Which of 11 crystals that contain lithium has an effective electron mass of 0.715 mₑ, within 0.020 mₑ? The effective electron mass is computed one candidate at a time with WC in FLEUR. The crystal structures used here were relaxed with PBEsol first. Each candidate's band gap, from earlier calculations:

```
candidate  structure  band gap (eV)
LiF        rock salt          9.064
LiYTe2          R-3m          0.744
NaLi2P       Heusler          1.394
Li3Sb       P6_3/mmc          0.422
NaLi2Sb      Heusler          0.720
RbLiS         P4/nmm          2.884
LiBr        wurtzite          4.841
Li5AgCl6       P-3m1          3.237
Li2TaSbO6         R3          3.138
NaLi2Sb       P6_3mc          0.802
NaLiS2      P6_3/mmc          0.853
```

Going by past results for crystals that contain lithium, those with a larger band gap mostly show a larger effective electron mass, and the candidate is chosen accordingly.

First candidate Li3Sb, result 0.277 mₑ. Too low. A larger band gap should help, so the next candidate is Li5AgCl6, with a band gap of 3.237 eV. It gives 0.723 mₑ. This crystal fits, so the search stops.